The aim was to identify the share of Pb replaced by Sn at which PbTe (rock salt) has a density of 8.37 g/cm³, within 0.08 g/cm³. To this end, PBEsol calculations were carried out with Quantum ESPRESSO 7.5. No runs are possible at settings other than 0, 25, 50, 75 and 100 %.

The search was started at 100 %, where 6.65 g/cm³ was found.

The first run was performed at an end of the range of settings and fell short of the target. The remaining candidates therefore lay on one side only, and the calculation was repeated with 75 %, giving 7.09 g/cm³.

A linear estimate from the previous two runs suggests 2 %. Accordingly, 0 % was chosen as the nearest available setting, yielding 8.35 g/cm³.

This result agrees with the target within the tolerance, so that no further runs were required.